For NbSnSe4 (single layer), the film height is to reach 3.066 Å, within 0.005 Å. The biaxial strain in its plane needed for this is found with r2SCAN calculations in VASP. The available runs are limited to 0, +1, +2 and +3 %.

A first run is made at 0 %. The result is 3.102 Å.

Too high a result at the end of the range leaves only one direction open. The first run gave such a result. The next run therefore uses +1 %. It yields 3.069 Å. With this, the target is reached. Two runs were needed in total.